For Ge5Sn (C2/m), the biaxial strain in the (001) plane giving a mean nearest-neighbour distance of 2.502 Å within 0.001 Å is searched for, using GFN1-xTB as implemented in tblite. The settings considered here are restricted to -1, -0.5, 0, +0.5 and +1 %.

The first run, at 0 %, yields 2.499 Å.

It is known that stretching a crystal usually moves its atoms apart. With the current value too low, the calculation was therefore repeated at +1 %, which yielded 2.504 Å.

From a straight line through the two most recent results, the target is expected at about +0.60 %. The run is made at +0.5 %, the nearest available setting, and gives 2.502 Å.

The result is therefore sufficiently close to the target of 2.502 Å, and no further runs were needed.